# ZrS2 (CdI2 type): adjusting biaxial strain in the (0001) plane to obtain a required band gap

The aim is to find the biaxial strain in the (0001) plane at which ZrS2 (CdI2 type) attains a band gap of 1.236 eV (tolerance 0.020 eV). Calculations with HSE06 in Quantum ESPRESSO are used to answer this. All calculations start from geometries previously relaxed with PBE+D3(BJ). Calculations are available only at the following settings: -4.5, -3, -1.5 and 0 %.

Starting at 0 %, the value obtained is 1.412 eV. An extreme setting was used for the first run, and the resulting value exceeded the target. The remaining settings all lie on one side of it. Of these, -1.5 % came next and gave 1.304 eV.

The straight line through the previous two results meets the target at about -2.4 %. Taking the nearest available setting, -3 %, the value obtained is 1.184 eV. The results for the adjacent settings -3 % and -1.5 % enclose the target of 1.236 eV, yet both lie outside the tolerance. The search thus ends without a match. The better of the two is -3 %, at 1.184 eV. Linear interpolation between the results indicates a crossing at about -2.4 %.

The table below lists all runs described above, in the order in which they were carried out.

| strain (%) | band gap (eV) |
|---|---|
| 0 | 1.412 |
| -1.5 | 1.304 |
| -3 | 1.184 |